The aim is to find the pressure at which the mean nearest-neighbour distance of Li2La2Ti3O10 (I4/mmm) reaches 1.9488 Å, within 0.0020 Å. This is determined by calculations with PBEsol in VASP 6.6.1. Runs can be performed at 0, 4, 8, 12 and 16 GPa, and at no other setting.

A first calculation at 0 GPa gives 1.9757 Å. It is known that pressure usually brings the atoms closer together. As the value was too high, the search moved to 4 GPa, and the result was 1.9614 Å. From a straight line through the two latest runs, the target lies at about 7.5 GPa. The nearest setting available is 8 GPa. It gives 1.9491 Å. This is within the tolerance, and the search was stopped after three runs.